Mg3ZnO4 (Pmmm): finding the share of Mg replaced by Cd for a given formation energy

For Mg3ZnO4 (Pmmm), which share of Mg replaced by Cd gives a formation energy of −1.118 eV/atom, within 0.070 eV/atom? Each run is a PBEsol calculation in the unnamed plane-wave code. The set of possible settings is fixed. It consists of 0, 33.3, 66.7 and 100 %.

The search begins at 33.3 %, with a result of −1.931 eV/atom. This is too low. One run does not show the direction. A second run at 66.7 % gives −1.449 eV/atom. By a linear estimate the target lies near 90 %. The nearest setting available is 100 %. Result: −1.097 eV/atom. The result is close enough to the target −1.118 eV/atom. No further run is needed.